### Selection of a crystal from crystals that contain silicon by its effective electron mass

Among 8 crystals that contain silicon, we look for an effective electron mass of 0.83 mₑ, within 0.02 mₑ, by computing one candidate at a time with PW91 in GPAW.

We list the band gap of all candidates, taken from earlier calculations, in the table below.

| candidate | structure | band gap (eV) |
|---|---|---|
| SiGeO4 | I-4 | 4.538 |
| HfSiC2 | P6_3mc | 1.039 |
| TiSiO4 | F-43m | 4.022 |
| HfSiC2 | P3m1 | 0.898 |
| ZrSiC2 | P6_3mc | 0.737 |
| SnSiO4 | I-4 | 3.257 |
| TiSiO4 | Cmmm | 1.114 |
| HfSiO4 | Cmmm | 1.799 |

Earlier results for crystals that contain silicon show that those with a larger band gap mostly have a larger effective electron mass, and this guides the choice of candidates.

We start with HfSiC2 (P3m1) and obtain an effective electron mass of 0.61 mₑ.

The result lies below the target, which points to TiSiO4 (Cmmm) with its larger band gap of 1.114 eV. It yields 0.84 mₑ.

With this result inside the tolerance, the search identifies this crystal and concludes after two runs.